Among 10 crystals of space group Ima2, we look for one with a formation energy of -0.6815 eV/atom, to within 0.0800 eV/atom. Candidates are calculated one after another with r2SCAN in GPAW 26.7.0. From earlier calculations, the candidates have the following mean nearest-neighbour distances:

```
candidate  mean nearest-neighbour distance (Å)
In2TeS                                    2.81
Sr2In2O5                                  2.17
In2Pb2O5                                  2.16
FeSnPb                                    2.83
GaInTeSe                                  2.82
Ba2In2O5                                  2.22
GaInSbAs                                  2.58
GeSnSeS3                                  2.48
TaNbSi                                    2.61
HfTaSi                                    2.66
```

The choice of candidate rests on a trend from earlier results for crystals of space group Ima2. Those with a larger mean nearest-neighbour distance mostly show a higher formation energy. The calculation for GaInTeSe, the first candidate, gives -0.3450 eV/atom. The value exceeds the target. A crystal with a smaller mean nearest-neighbour distance is next, HfTaSi with 2.66 Å, and it gives -0.6847 eV/atom. Its value matches the target of -0.6815 eV/atom within the tolerance, so this is the crystal we were looking for.